**Searching among crystals of space group P2_1/c for a chosen formation energy**

Among 11 crystals of space group P2_1/c, we look for one whose formation energy is −3.559 eV/atom, to within 0.100 eV/atom. Each candidate is calculated separately with r2SCAN, using the unnamed code. Earlier calculations provide the volume per atom of every candidate, which we collect here.

```
candidate  volume per atom (Å³)
HfTiO4                   11.452
TaIrO4                   10.260
Ca2GeO4                  14.248
Ca2SnO4                  15.181
ZrS2                     20.712
FeAsSe                   15.687
RuPSe                    16.413
Ca2SiO4                  13.458
La2YScO6                 14.293
TiSe2                    21.029
HfNbO4                   12.216
```

In earlier results for crystals of space group P2_1/c, crystals whose volume per atom is larger mostly have a formation energy that is higher. This gives us a reasonable order in which to try the candidates.

The first candidate is FeAsSe, and its formation energy comes out as −0.206 eV/atom.

Since the value is too high, the next candidate should have a smaller volume per atom. We take HfTiO4, with 11.452 Å³, which gives −3.519 eV/atom.

The result lies within the tolerance, which makes this the crystal sought. No further candidates need to be checked.